This entry searches 10 crystals of space group P-43m for a mean nearest-neighbour distance of 2.59 Å. A deviation of 0.02 Å is accepted. Each candidate is calculated in turn with SCAN in VASP. For each candidate, the mean atomic mass is known in advance:

\begin{tabular}{lr}
\hline
candidate & mean atomic mass (u) \\
\hline
NbCu3Se4 & 75 \\
Ga4As3P & 67 \\
Al4As3P & 45 \\
Si3Bi4 & 131 \\
In4As3P & 89 \\
Si7Ge & 34 \\
B4PN3 & 15 \\
Cd4Se3S & 90 \\
Si4GeC3 & 28 \\
Ge5C3 & 50 \\
\hline
\end{tabular}

This search draws on earlier results for crystals of space group P-43m. In those, the mean nearest-neighbour distance was mostly larger when the mean atomic mass was higher. The next candidate is chosen accordingly.

The calculation for Al4As3P comes first. Its mean nearest-neighbour distance is 2.41 Å. The value is too low. The search moves to a higher mean atomic mass. For Ga4As3P, with 67 u, the result is 2.41 Å. A result that is too low calls for a higher mean atomic mass. The candidate In4As3P has 89 u. It yields 2.59 Å. The crystal matches the target within the tolerance. No further candidates are needed.